## Adjustment of strain along [001] under uniaxial stress to obtain a prescribed Fermi velocity for NbC (rock salt)

The target is a Fermi velocity of 8.040 ×10⁵ m/s for NbC (rock salt), with an accepted deviation of 0.006 ×10⁵ m/s. The required strain along [001] under uniaxial stress is found from a series of PW91 calculations in FLEUR. The crystal structures used here had been relaxed beforehand with PBEsol. Calculations can be performed only at -0.75, 0, +0.75 and +1.5 %.

The first run is made at 0 % and gives 8.138 ×10⁵ m/s.

As the value exceeds the target and the direction of change is not yet known, a further run at +1.5 % is carried out. It yields 8.044 ×10⁵ m/s. This result is accepted as within the tolerance, and the search is concluded.